### Searching crystals of three elements for a wanted minimum direct gap

Using the unnamed code with HSE06, candidates from 16 crystals of three elements are calculated one by one until the minimum direct gap matches 2.607 eV within 0.100 eV. The crystal structures were relaxed beforehand with r2SCAN, a different method from the one used for these values. The mean atomic mass of each candidate is already known and is listed below:

\begin{tabular}{lr}
\hline
candidate & mean atomic mass (u) \\
\hline
GaIn3O6 (R3) & 51.0 \\
CdGeAs2 (I-42d) & 83.7 \\
LuInO3 (R-3c) & 67.6 \\
ZrSF2 (P4/mmm) & 40.3 \\
LiInS2 (I-42d) & 46.5 \\
Nb6PbO16 (Amm2) & 44.4 \\
ZnPbO3 (R-3) & 64.1 \\
Zn5Cd2Te7 (R3m) & 103.2 \\
LaAlO3 (R-3c) & 42.8 \\
Ga3B2As5 (R3m) & 60.5 \\
GaAuSe2 (I-42d) & 106.2 \\
ZrSnS4 (I-4) & 56.4 \\
Be3HgO4 (I-42m) & 36.5 \\
NbVO5 (Cm) & 32.0 \\
HfSnS4 (Imma) & 70.9 \\
RbNbO3 (P4mm) & 45.3 \\
\hline
\end{tabular}

In earlier results for crystals of three elements, crystals with a higher mean atomic mass mostly show a smaller minimum direct gap. That is the rule used here to select candidates.

The search begins with Be3HgO4, whose minimum direct gap is 3.356 eV. The result is too high, so the search moves to a higher mean atomic mass. For GaIn3O6, with 51.0 u, the value is 3.089 eV. Next, a linear estimate from the last two results gives a mean atomic mass of about 77.2 u, so HfSnS4 (70.9 u) is calculated. It gives 1.239 eV. Taking a straight line through the last two points, the target falls at a mean atomic mass of about 56.2 u. Nearest among the rest is ZrSnS4 at 56.4 u, giving 2.551 eV. The search among the candidates therefore ends with this crystal, whose result lies within the tolerance.